**Adjusting the strain along [0001] under uniaxial stress to set the band gap of Mg4SiGeO8 (P3m1)**

For Mg4SiGeO8 (P3m1), we searched for the strain along [0001] under uniaxial stress yielding a band gap of 3.79 eV within 0.01 eV, with each run calculated at the PBEsol level in VASP 6.6.1. Runs can be carried out only at -1.6, -0.8, 0, +0.8 and +1.6 %, with no intermediate settings.

We began at -1.6 %, which yields 4.01 eV.

With the first run placed at one end of the range of settings and its result too high, all remaining candidates lie on a single side. Among them, 0 % comes next, and it gives 3.91 eV.

From a straight line through the last two points, the target should lie at roughly +1.92 %. The run at +1.6 %, the nearest setting available, yields 3.79 eV.

This value is within the tolerance, so the search ends after three runs.